This part of the report searches for the shear strain between [0001] and [1-100] that gives K4ZnP2 (R-3m) a mean nearest-neighbour distance of 2.8514 Å, within 0.0005 Å, based on calculations with PBE in VASP. Only the settings 0, +1.5, +3 and +4.5 % were available for the runs.

At +1.5 %, the first calculation gives 2.8479 Å. Since the value is too low and a single run cannot tell which direction to move in, a second run at +3 % was needed, and it gives 2.8445 Å. Drawing a straight line through the last two results, the target would be reached at about 0.0 %. The closest setting available is 0 %, and it gives 2.8517 Å. That is within the tolerance, so this run concluded the search.